Task: find which of 8 crystals of space group P-4m2 has a mean nearest-neighbour distance of 2.4551 Å, within 0.0100 Å. The mean nearest-neighbour distance is calculated for one candidate at a time with SG4 in VASP.

Candidates and their known mean atomic mass:

| candidate | mean atomic mass (u) |
|---|---|
| Ti2Al2NiCu2Pt | 66.3 |
| Ga3CuP2S2 | 49.8 |
| In2SbAs | 106.6 |
| MgHgTe2 | 120.0 |
| In3AgSb2Se2 | 106.7 |
| Ti2Al2Cu2PdPt | 72.3 |
| Ti2Al2Cu2PtRh | 71.8 |
| Ti2Al2Cu2PtIr | 83.0 |

The choice is guided by earlier results for crystals of space group P-4m2: a higher mean atomic mass there mostly comes with a larger mean nearest-neighbour distance.

Ga3CuP2S2 comes first and gives 2.3072 Å. The result lies below the target, so the search moves to a higher mean atomic mass. Ti2Al2Cu2PdPt, at 72.3 u, gives 2.6301 Å. From a straight line through the last two runs, the target lies near a mean atomic mass of 60.1 u. Ti2Al2NiCu2Pt (66.3 u) is nearest among the rest and gives 2.5755 Å. The search ended without a match. Based on the results so far and the search rule, the wanted crystal should have a mean atomic mass between 49.8 u and 66.3 u, but no untried candidate falls in that range. The closest result was that of Ti2Al2NiCu2Pt, at 2.5755 Å.